### A chosen formation energy sought among crystals that contain cadmium

A crystal with a formation energy of -0.69 eV/atom, within 0.03 eV/atom, was sought among 9 crystals that contain cadmium. The formation energy was calculated for one candidate after another with PET-OMAD-S in UPET.

Below, each candidate is given with its mean atomic mass, which was known in advance.

| candidate | structure | mean atomic mass (u) |
|---|---|---|
| Zn3Cd2Se2S3 | R3m | 67.51 |
| Cd3Pd3Sb2 | Pm | 112.50 |
| CdPbSbP | R3m | 118.09 |
| Zn4CdSe5 | R3m | 76.88 |
| Mg5CdTe6 | P31m | 83.29 |
| Sc4Zn4Cd2PdPt | Cm | 80.64 |
| CdAgSb | half-Heusler | 114.01 |
| ZnCdHgTe3 | P3m1 | 126.86 |
| Ga2CdSe4 | I-4 | 81.11 |

In the search, use was made of earlier results for crystals that contain cadmium, which show that a higher formation energy is mostly found together with a higher mean atomic mass.

For CdPbSbP, the first candidate, the formation energy came out as 0.23 eV/atom.

To bring the result down, Zn3Cd2Se2S3 was taken next, as its mean atomic mass of 67.51 u is lower. It gave -0.68 eV/atom.

The tolerance is met, so this is the crystal that was being looked for.